### A crystal with the wanted maximum zone-centre phonon frequency without LO shift among crystals that contain scandium

The aim is to find, among 9 crystals that contain scandium, one with a maximum zone-centre phonon frequency without LO shift of 289.6 cm⁻¹, within 20.0 cm⁻¹. We calculate the maximum zone-centre phonon frequency without LO shift for one candidate at a time with PBEsol in VASP. Earlier calculations have already provided the volume per atom for all candidates. They are:

```json
[
  {"candidate": "Ba2ScNbO6 (Amm2)", "volume per atom (Å³)": 14.02},
  {"candidate": "ScAgS2 (P3m1)", "volume per atom (Å³)": 20.08},
  {"candidate": "MgScGaC2 (P-4m2)", "volume per atom (Å³)": 14.37},
  {"candidate": "YSc2GaN4 (Cmmm)", "volume per atom (Å³)": 11.57},
  {"candidate": "Sc2AlCo (P4/mmm)", "volume per atom (Å³)": 16.87},
  {"candidate": "Sc2Al3InN6 (P-3m1)", "volume per atom (Å³)": 9.98},
  {"candidate": "Li2ScInO4 (I-4m2)", "volume per atom (Å³)": 10.49},
  {"candidate": "ScGaO3 (R-3c)", "volume per atom (Å³)": 11.53},
  {"candidate": "ScGa2Ni2 (I4/mmm)", "volume per atom (Å³)": 14.64}
]
```

The choice is guided by earlier results for crystals that contain scandium, where the maximum zone-centre phonon frequency without LO shift is mostly lower when the volume per atom is larger.

1. The first candidate is YSc2GaN4, with a maximum zone-centre phonon frequency without LO shift of 611.2 cm⁻¹.
2. The result is above the target, so the next candidate should have a larger volume per atom. Sc2AlCo, with 16.87 Å³, comes out at 285.9 cm⁻¹.

Sc2AlCo meets the target with 285.9 cm⁻¹, after two runs.